The question here is which of 11 films with (11-20) faces reaches an ionisation energy of 7.5 eV, within 0.1 eV. Candidates are calculated one after the other with HSE06@PBE, using GPAW. Before these calculations, all structures were relaxed with a different method, PBEsol. Listed below is the band gap for each candidate, known from calculations carried out earlier.

| candidate | crystal structure | film | band gap (eV) |
|---|---|---|---|
| MgCdTe2(11-20) | P3m1 | 11.4 Å | 2.680 |
| CdPbSeS(11-20) | R3m | 4.1 Å | 2.587 |
| AlGaIn2O6(11-20) | R-3 | 10.5 Å | 3.007 |
| YNbSN2(11-20) | P-6m2 | 5.5 Å | 2.111 |
| SrCaF4(11-20) | R-3m | 5.9 Å | 7.297 |
| K2Be2AsP(11-20) | P-6m2 | 5.7 Å | 2.167 |
| AlAgO2(11-20) | P6_3/mmc | 5.8 Å | 2.869 |
| Cs2HF(11-20) | R-3m | 4.3 Å | 3.207 |
| GaAlN2(11-20) | P3m1 | 6.3 Å | 3.525 |
| ZnCdSeS(11-20) | R3m | 6.0 Å | 2.778 |
| BN(11-20) | wurtzite | 12.7 Å | 5.437 |

For films with (11-20) faces, the band gap and the ionisation energy have mostly risen together in earlier results. Those with a larger band gap tend to have a higher ionisation energy, and this guides the choice.

YNbSN2(11-20) is calculated first, with a result of 6.0 eV.

Too low, so the next choice is Cs2HF(11-20), whose band gap is larger (3.207 eV). The result is 3.8 eV.

With Cs2HF(11-20), the result went the wrong way. This shows that the band gap is not the only factor, and the search continues from here. To bring the result up, the search picks a crystal with a larger band gap: SrCaF4(11-20) (7.297 eV). It gives 8.2 eV.

Too high, so the next choice is BN(11-20), whose band gap is smaller (5.437 eV). The result is 7.5 eV.

It matches the target of 7.5 eV, so the search ends here.